Goal: a density of 5.00 g/cm³, within 0.07 g/cm³. Candidates: 12 crystals that contain phosphorus. Method: PBE in CP2K 2026.2, one candidate per run.

Known values of the mean atomic mass for all candidates:

\begin{tabular}{lrr}
\hline
candidate & structure & mean atomic mass (u) \\
\hline
Al2GaAsP2 & Imm2 & 43 \\
AlP & zinc blende & 29 \\
ScAlP2 & R-3m & 33 \\
Ca3P2O8 & R-3m & 24 \\
AlGa5P6 & Cm & 47 \\
GaIn2Sb2P & C2/m & 96 \\
Al2GaSbP2 & P3m1 & 51 \\
YGaP2 & P3m1 & 55 \\
ZnSnSbP & Pmm2 & 84 \\
In3AsP2 & Cm & 80 \\
AlGaIn4As5P & Cm & 80 \\
Ga5Sb2As2P & Imm2 & 77 \\
\hline
\end{tabular}

Among crystals that contain phosphorus, earlier results link mean atomic mass and density. A higher mean atomic mass mostly means a higher density. We pick candidates on that basis.

We begin with Al2GaSbP2 and get 3.55 g/cm³.

The value is too low. A higher mean atomic mass should help, so we try ZnSnSbP (84 u). It gives 4.98 g/cm³.

This is the crystal we were looking for.